Among 10 crystals of space group P-6m2, the aim is a density of 12.2 g/cm³ (tolerance 0.4 g/cm³). Candidates are calculated one by one using r2SCAN in VASP.

Each candidate's mean atomic mass, known in advance, is given in the table.

```
candidate,mean atomic mass (u)
Ta2MoN3,83.31
TaVCo6,73.19
InNi4Bi,93.10
Ti4AlAsC2,39.67
HfTaCu2,121.63
Al6CuPt,52.56
RhRu9,101.25
SnSiO4,35.13
Ni2SnBi,111.27
SiGeO4,27.45
```

Among crystals of space group P-6m2, previous calculations indicate that those with a higher mean atomic mass tend to have a higher density. The search uses this trend.

1. The first candidate is Ti4AlAsC2, with a density of 4.8 g/cm³.
2. Too low: the next candidate needs a higher mean atomic mass. RhRu9, at 101.25 u, yields 12.4 g/cm³.

No further candidates need to be examined, since this crystal meets the tolerance.